**Which of the crystals of space group I-4m2 has the wanted maximum zone-centre phonon frequency without LO shift**

Which of 8 crystals of space group I-4m2 has a maximum zone-centre phonon frequency without LO shift of 223.82 cm⁻¹, within 20.00 cm⁻¹? We calculated the maximum zone-centre phonon frequency without LO shift one candidate at a time with PBEsol in CP2K 2026.2. For each candidate the mean atomic mass was known beforehand, as the table shows.

| candidate | mean atomic mass (u) |
|---|---|
| GaIn2SbAs2 | 95.16 |
| GaB2SbAs2 | 60.49 |
| PbSb2Te4 | 137.30 |
| WSiO4 | 45.99 |
| YTaO4 | 55.64 |
| Si5Ge | 35.51 |
| LuScTa2O8 | 59.15 |
| GeSn | 95.67 |

For crystals of space group I-4m2, earlier results show a lower maximum zone-centre phonon frequency without LO shift mostly where the mean atomic mass is higher, so this trend guides the search.

1. The search began with LuScTa2O8, with a result of 948.93 cm⁻¹.
2. Since the result is too high, we chose PbSb2Te4, whose mean atomic mass is higher at 137.30 u, and obtained 111.16 cm⁻¹.
3. As this falls short of the target, we moved to GeSn, a crystal with a lower mean atomic mass (95.67 u), which gives 229.14 cm⁻¹.

The result falls within the tolerance, so this is the crystal the search was looking for.